To find a crystal with a band gap of 4.10 eV, within 0.10 eV, among 10 crystals of 5 elements, the candidates are calculated successively with GLLB-SC in GPAW. The geometries were not optimised in this step, having previously been relaxed with PBEsol.

For each candidate, the mean atomic mass is already available and is listed below.

```
candidate            mean atomic mass (u)
Sc2GeSnSb2S8 (C222)                    56
Zn2Pb2Te2SeS (P3m1)                   114
AlGaInB5N8 (Pm)                        24
SrMgHfTiO6 (F-43m)                     43
SnH5CBr3N2 (Amm2)                      34
Zn2AlGa2InO8 (Pm)                      39
Ca3Ga3Ge2SnH3 (R3)                     50
HfSi3GeSnN8 (Pm)                       40
Zr2HfSi2GeN8 (Cm)                      43
Zr2Si2GeSnN8 (Pm)                      39
```

In earlier results for crystals of 5 elements, the mean atomic mass and the band gap mostly move in opposite directions, those with a higher mean atomic mass having a smaller band gap. This serves as a guide to the choice.

The first candidate is SnH5CBr3N2, for which the band gap comes out as 1.69 eV. Since the value falls short of the target, the next candidate should have a lower mean atomic mass. The choice falls on AlGaInB5N8 (24 u), which gives 4.09 eV. This identifies the crystal sought, and the search concludes after two runs.